To find the share of Li replaced by Na at which LiNbO3 (R3c) has a band gap of 2.95 eV (within 0.04 eV), I did a series of PBEsol runs with Quantum ESPRESSO. We can run at 0, 25, 50, 75 and 100 %, but not at anything in between or beyond those.

Starting at 50 %, I obtained 3.15 eV. Since the result is above the target and one run says nothing about the direction, I ran a second calculation at 75 %, which came to 2.93 eV.

That falls within the tolerance, so no further runs were needed. Interpolating between the runs, exactly 2.95 eV would be reached at about 72.7 %.